Which biaxial strain in its plane gives Bi2S3 (single layer) a band gap of 1.179 eV, allowing 0.020 eV? The answer comes from calculations with r2SCAN, run in GPAW. Runs can only be done at -2, -1, 0, +1 and +2 %. Nothing in between is available.

The first run, at 0 %, gives 1.381 eV. The first value lies above the target. Which way to move is not yet known, so a second run follows at +2 %, with 1.190 eV. The target of 1.179 eV is met within the tolerance, and the search finishes after two runs.